Among 11 films that contain chlorine, the aim is to find one whose electron affinity equals 3.1 eV to within 0.1 eV. Candidates are calculated one after another with PBEsol in VASP. All calculations start from structures relaxed beforehand with PBE.

The table below lists the band gap of every candidate, taken from earlier calculations.

```
candidate       crystal structure                     film  band gap (eV)
Rb2TeCl6(111)               Fm-3m                   18.3 Å          2.650
Tl3ICl2(11-20)              P-6m2                    9.2 Å          2.521
AgCl(001)               rock salt                    5.6 Å          1.292
Cs2BrCl(10-10)               R-3m                    5.9 Å          3.963
YClO(100)                  P4/nmm                    9.8 Å          4.234
K2PtCl6(111)                Fm-3m                   17.3 Å          1.833
Na5I2Cl3(100)                C2/m                   18.4 Å          3.450
LaCl3(0001)                P6_3/m                    8.8 Å          3.705
CsTlBrCl(110)                P4mm                    3.4 Å          3.276
Pb2ClOF(110)                 Cmme                    8.0 Å          2.493
Li5I3Cl2(110)                   –  11 Å, Cl at the surface          2.962
```

Within films that contain chlorine, earlier results link a larger band gap to a smaller value of electron affinity in most cases. The candidates are chosen accordingly.

The first candidate is CsTlBrCl(110), with an electron affinity of 2.0 eV.

Too low a value calls for a smaller band gap, so Tl3ICl2(11-20) (2.521 eV) follows. It gives 2.8 eV.

A straight line through the last two results places the target at a band gap of about 2.238 eV. Of the remaining candidates, Pb2ClOF(110) comes closest with 2.493 eV, and it gives 3.1 eV.

This is the crystal that was looked for, and the search ends.